Which crystal, of 12 crystals of three elements, reaches a minimum direct gap of 1.6 eV, within 0.1 eV? Candidates are calculated singly with r2SCAN+rVV10 in VASP. Each candidate's volume per atom is already known from earlier calculations, as listed below.

| candidate | structure | volume per atom (Å³) |
|---|---|---|
| WMo3S8 | P-6m2 | 18.060 |
| TiCoAs | half-Heusler | 14.306 |
| Sn2TeSe | P2_1/m | 29.833 |
| W3MoTe8 | Imm2 | 25.819 |
| TiSnS4 | P-3m1 | 21.242 |
| PbAs2O6 | P-31m | 12.598 |
| Sc2Te2Se | R-3m | 27.604 |
| GaH2N | P3m1 | 10.172 |
| ZnSnO2 | P4mm | 16.625 |
| CaCO3 | R-3c | 12.177 |
| MgPbO2 | P4/nmm | 17.692 |
| Ti2CO2 | I-4m2 | 12.422 |

For crystals of three elements, earlier results link a larger volume per atom to a smaller minimum direct gap in most cases, which helps pick the next candidate.

The first candidate is PbAs2O6, with a minimum direct gap of 3.3 eV. Too high. Next comes TiSnS4, with a larger volume per atom of 21.242 Å³. Result: 0.8 eV. By a straight line through the two latest results, the target lies near a volume per atom of 18.476 Å³. WMo3S8, at 18.060 Å³, is nearest and gives 1.6 eV. A match. Search finished after three runs.